Calculations with MACE-MPA-0 in MACE, done one candidate at a time, are used to find which of 10 crystals of space group P-6m2 has a maximum zone-centre phonon frequency without LO shift of 631.65 cm⁻¹ within 20.00 cm⁻¹.

From earlier calculations, the mean nearest-neighbour distance of every candidate is already known:

```
candidate   mean nearest-neighbour distance (Å)
Al2GaInO6                                  1.99
In6CS                                      2.49
Pd8SiGe3                                   2.58
InNi3Bi                                    2.54
MnBC                                       1.87
LuCo4Ni                                    2.49
In3ICl2                                    3.31
TiCo2Pt2Ge                                 2.50
Sc2AgAuO4                                  2.10
Ta6AlSiC4                                  2.28
```

Within crystals of space group P-6m2, earlier results link a larger mean nearest-neighbour distance to a lower maximum zone-centre phonon frequency without LO shift in most cases, which guides the choice of candidates.

A first calculation, for LuCo4Ni, yields 287.16 cm⁻¹. With the result too low, Sc2AgAuO4 is chosen for its smaller mean nearest-neighbour distance of 2.10 Å. It returns 628.55 cm⁻¹. The search ends here, since this crystal meets the target of 631.65 cm⁻¹.